# Biaxial strain in the (0001) plane as a control on the density of AlBN2 (R3m)

The aim is to find the biaxial strain in the (0001) plane at which AlBN2 (R3m) attains a density of 3.17 g/cm³, to within 0.01 g/cm³. Calculations with PET-OMat-S in UPET 0.3.1 provide the answer. Runs are available at -2, -1, 0, +1 and +2 % and at no other settings.

At -2 %, the first calculation yields 3.39 g/cm³. The search now has a value that is too high. Because stretching a crystal usually lowers its density, it turns to -1 %, and this run produces 3.33 g/cm³. The two most recent runs define a straight line that meets the target at about +1.7 %. The run at +2 %, the nearest available setting, gives 3.17 g/cm³. The value now falls within the tolerance, which ends the search after three runs.